**Search among films with (010) faces that contain molybdenum for a given surface energy**

Using PET-OMAD-S in UPET, candidates from 11 films with (010) faces that contain molybdenum are calculated in turn to find a surface energy of 2.91 J/m², within 0.06 J/m². The candidates, with mean nearest-neighbour distance as known from earlier calculations:

| candidate | crystal structure | film | mean nearest-neighbour distance (Å) |
|---|---|---|---|
| MoGe2(010) | Pnma | 7.0 Å | 2.5437 |
| TaW2Mo(010) | Cmm2 | 9.0 Å | 2.6876 |
| Ta2WMoSi8(010) | Cmm2 | 8.0 Å | 2.5470 |
| W4Mo(010) | Fmmm | 6.8 Å | 2.6735 |
| Ta3WMo2(010) | Amm2 | 9.6 Å | 2.6201 |
| VMo3(010) | Cmmm | 8.8 Å | 2.5987 |
| W3Mo(010) | P2_1/m | 6.7 Å | 2.6699 |
| WMoSi3Ge(010) | Amm2 | 4.6 Å | 2.5205 |
| W2MoSi5Ge(010) | Cm | 4.6 Å | 2.5218 |
| HfTiMo2C4(010) | C2/m | 4.7 Å | 2.0932 |
| TiAl6Mo(010) | C2/m | 3.8 Å | 2.5877 |

For films with (010) faces that contain molybdenum, earlier calculations found a higher surface energy mostly where the mean nearest-neighbour distance is larger. The next candidate is picked on that basis.

TiAl6Mo(010) is calculated first and gives 1.92 J/m². That is below the target, so the next candidate should have a larger mean nearest-neighbour distance: TaW2Mo(010), whose mean nearest-neighbour distance is 2.6876 Å. It gives 3.14 J/m². A straight line through the last two results puts the target at a mean nearest-neighbour distance of about 2.6688 Å. Of those left, W3Mo(010) comes nearest (2.6699 Å) and gives 3.42 J/m². The result for W3Mo(010) moved away from the target, against the rule of thumb, so the mean nearest-neighbour distance is not all that counts. The search goes on. Since the value is too high, VMo3(010) is tried next for its smaller mean nearest-neighbour distance of 2.5987 Å. It gives 2.93 J/m². Found after four runs: this crystal is within the tolerance of the target value.